The task is to find which of 14 crystals of space group I4/mmm reaches an effective hole mass of 0.699 mₑ ±0.060 mₑ. Candidates are run one by one with r2SCAN in VASP.

Previous calculations provide the minimum direct gap for each candidate, listed below.

```
candidate      minimum direct gap (eV)
CaLi2Ta2O7                        3.13
Sr2TiO4                           2.61
Sr2ZnAs2                          1.03
Rb2HgF4                           3.87
Zr2Pb3O7                          2.47
Ca2PbO4                           2.32
Li2SiN2                           2.07
Cs2GeSnBr2Cl4                     0.68
Sr3Hf2O7                          4.46
Ba2Sr2P2O                         0.93
Cs2Pb2BrCl5                       2.30
Au5Cl4F                           1.57
MgGe2SeS2                         0.68
Sr2HfSe4                          0.91
```

Among crystals of space group I4/mmm, those with a larger minimum direct gap have mostly had a larger effective hole mass in earlier results. That guides which candidate to try.

I started with Cs2GeSnBr2Cl4. Its effective hole mass comes out as 0.079 mₑ. As the value fell short of the target, Li2SiN2, whose minimum direct gap is larger at 2.07 eV, was calculated next and gave 1.305 mₑ. A straight line through the last two results puts the target at a minimum direct gap of about 1.38 eV. Closest among those left is Au5Cl4F (1.57 eV), which gives 1.774 mₑ. Au5Cl4F breaks the rule of thumb and moves away from the target. The minimum direct gap isn't everything. Since the value is too high, the next candidate is Sr2HfSe4, whose minimum direct gap is smaller (0.91 eV). Result: 0.662 mₑ. It matches 0.699 mₑ, which ends the search after four runs.